Search over biaxial strain in the (0001) plane for a target net spin moment per atom of FeSe (NiAs type)

At which biaxial strain in the (0001) plane does the net spin moment per atom of FeSe (NiAs type) reach 1.18 μB, within 0.01 μB? revTPSS calculations in VASP are used to find out. All structures were taken from an earlier relaxation with PBE. The accessible settings are limited to -1.5, -0.75, 0, +0.75 and +1.5 %.

The first run, at +0.75 %, gives 1.26 μB. The result is above the target. A run at -0.75 % shows which way to move, giving 1.20 μB. By a linear estimate, the target lies at about -1.25 %. The next run uses -1.5 %, the nearest available, and gives 1.17 μB. This meets the target within the tolerance, which ends the search.